We look for the share of Ga replaced by Al that brings the Debye temperature of GaAs (zinc blende) to 337.8 K (tolerance 2.0 K), calculating with PW91 in GPAW. The calculations can be run at 25, 50, 75 and 100 % and at no other settings.

At 100 %, the calculation gives 385.7 K. 50 % is tried next and gives 350.9 K. It was the only direction left, because the first run used an extreme setting and its value was too high. A straight line through the last two runs reaches the target at about 31 %. The nearest available setting is 25 %, which gives 336.7 K. This matches the target of 337.8 K within tolerance. The search stops after three runs.